A search of crystals of four elements for a given shear modulus

Which of 16 crystals of four elements has a shear modulus of 85 GPa, within 6 GPa? The shear modulus is calculated with PET-OMAD-S in UPET, one candidate at a time. For each candidate, the mean nearest-neighbour distance is known from earlier calculations. The table shows these values.

```
candidate     structure  mean nearest-neighbour distance (Å)
Ca6As2Br3Cl3       Pmmm                                2.864
Sc6CdB2Sb        P4/mmm                                2.491
ZrHf2C2N          P-3m1                                2.274
TiTa2W2C5          C2/m                                2.140
Al6Sb3AsP2           Cm                                2.461
Ti3VC2N2            R3m                                2.086
TaNbVN3            P3m1                                2.147
NaPdPSe4         I4/mcm                                2.390
CsSn2PCl6        P4/mmm                                2.877
ZrSiCN           P4/mmm                                2.167
GaB2SbAs2          P3m1                                2.195
ZrHf2In3C6         P2/m                                2.311
TaNbCu6Se8        P-42m                                2.430
Mg6SbAsP2          C2/m                                2.606
Mg3Sb2As2P2        Cmm2                                2.637
SrCaPd4P4          Cmmm                                2.491
```

We rely on a trend seen in crystals of four elements. There, the shear modulus is mostly lower when the mean nearest-neighbour distance is larger. The trend applies only to crystals of four elements.

For the first candidate, CsSn2PCl6, the shear modulus is 9 GPa.

Since the result is too low, the next choice is Mg6SbAsP2, with a smaller mean nearest-neighbour distance of 2.606 Å. The calculation gives 30 GPa.

Too low. Next comes NaPdPSe4, whose mean nearest-neighbour distance is smaller at 2.390 Å. Its result is 10 GPa.

Contrary to the rule of thumb, NaPdPSe4 moved the result away from the target. The mean nearest-neighbour distance does not account for everything. More candidates follow. Since the result is too low, the next choice is Ti3VC2N2, with a smaller mean nearest-neighbour distance of 2.086 Å. The calculation gives 164 GPa.

Drawing a straight line through the last two points gives a mean nearest-neighbour distance near 2.242 Å. ZrHf2C2N, at 2.274 Å, is the nearest remaining choice. It yields 163 GPa.

This is too high. The next candidate should have a larger mean nearest-neighbour distance. ZrHf2In3C6, at 2.311 Å, gives 85 GPa.

This crystal is the one we were looking for. The search ends after six runs.